## Adjustment of pressure for a prescribed minimum direct gap of SiO2 (I4/mmm)

Calculations with PBE+D3 in CP2K were used to determine the pressure at which the minimum direct gap of SiO2 (I4/mmm) reaches 6.601 eV, within 0.020 eV. The crystal structures had been relaxed with PBEsol before these calculations. No settings other than 0, 3, 6, 9 and 12 GPa were considered in the calculations.

At 0 GPa, the first run yields 6.247 eV.

The extreme setting used first gave too low a value. Consequently, only the settings on one side were left to be tried, and the run with 6 GPa followed, yielding 6.588 eV. This value lies within the tolerance, so the search was concluded after two runs.